For Co2PdRuGe2 (P-6m2), the pressure giving a density of 9.735 g/cm³ within 0.060 g/cm³ is located with PBE calculations in Quantum ESPRESSO 7.5. Calculations are available only at 0, 5, 10 and 20 GPa.

Starting at 0 GPa, the result is 9.629 g/cm³. As pressure raises the density and the result so far is too low, the search moves to 10 GPa, giving 10.170 g/cm³.

Since the target falls between the results at 0 GPa and 10 GPa, we run at 5 GPa, which lies between them, and obtain 9.922 g/cm³. No setting meets the tolerance. The target 9.735 g/cm³ lies between the results for the neighbouring settings 0 GPa and 5 GPa, and neither is close enough. The closest is 0 GPa, with 9.629 g/cm³. Linear interpolation reaches the target at about 1.8 GPa.